# Adjustment of biaxial strain in its plane to reach the required ionisation energy of Bi2S3 (single layer)

The task is to determine the biaxial strain in its plane that brings the ionisation energy of Bi2S3 (single layer) to 6.41 eV within 0.01 eV. All runs use PBE+D3 in PySCF. Structural relaxation was done separately, with PBEsol, prior to these calculations. Runs are available only at the following settings: 0, +1.2, +2.4 and +3.6 %.

Starting at 0 %, the calculation gives 6.34 eV. The first run used an end setting of the range and the result was too low. Only settings on one side remain. The next run uses +2.4 %, which gives 6.41 eV. The target of 6.41 eV is met within tolerance, and the search stops here.